Locating the biaxial strain in the (0001) plane at which Ba2CuO2F (R-3m) attains a target mean nearest-neighbour distance

The question addressed is which biaxial strain in the (0001) plane brings the mean nearest-neighbour distance of Ba2CuO2F (R-3m) to 2.218 Å, within 0.001 Å. Answers are obtained from PBEsol calculations carried out in VASP. Calculations are available only at the following settings: -1, 0, +1 and +2 %.

A first calculation is made at 0 % and returns 2.222 Å. So far the value is too high. It is known that stretching a crystal usually moves its atoms apart. The search therefore moves to -1 %, and the result is 2.218 Å. This value satisfies the tolerance, and the search therefore ends.